Volume per atom of LiGeBO4 (I-4) as a function of biaxial strain in the (110) plane

At which biaxial strain in the (110) plane does the volume per atom of LiGeBO4 (I-4) come to 9.91 Å³, within 0.01 Å³? I used PET-MAD-S 1.6 calculations in UPET to find out. The answer has to come from runs at -0.5, 0, +0.5 and +1 %, as I cannot run at any other setting.

I started at 0 %, which gives 9.98 Å³.

So far the value is too high. Since stretching a crystal usually gives it more volume, I moved to -0.5 %, which gives 9.91 Å³.

I accepted this value, since it lies within the tolerance, and made no further runs.